There are 9 candidates, all crystals of space group P-4m2. The goal is an effective hole mass of 0.50 mₑ, with a tolerance of 0.05 mₑ. Calculations use r2SCAN in the unnamed code, one crystal at a time. Known values of the band gap, from earlier calculations, are as follows:

\begin{tabular}{lr}
\hline
candidate & band gap (eV) \\
\hline
Al3GaIn2P6 & 1.89 \\
Al2GaInN4 & 2.19 \\
AlGaIn2Sb4 & 0.45 \\
YTaO4 & 2.86 \\
Cs2Pb2Br3Cl3 & 2.22 \\
LaTaO4 & 2.44 \\
LiAl3As2Se2 & 2.26 \\
ScTaO4 & 3.07 \\
GaInAsP & 0.86 \\
\hline
\end{tabular}

Earlier results cover crystals of space group P-4m2. In these, the effective hole mass is mostly larger where the band gap is larger. The search uses this as a guide.

Candidate one is AlGaIn2Sb4. Result: 0.08 mₑ.

Too low. GaInAsP, with a larger band gap of 0.86 eV, comes next. It yields 0.14 mₑ.

That is too low. The next candidate has a larger band gap: Al3GaIn2P6, at 1.89 eV. It gives 0.29 mₑ.

The result is too low. Next is Al2GaInN4, with a larger band gap (2.19 eV). It gives 0.52 mₑ.

This is the crystal that was looked for. The search took four runs.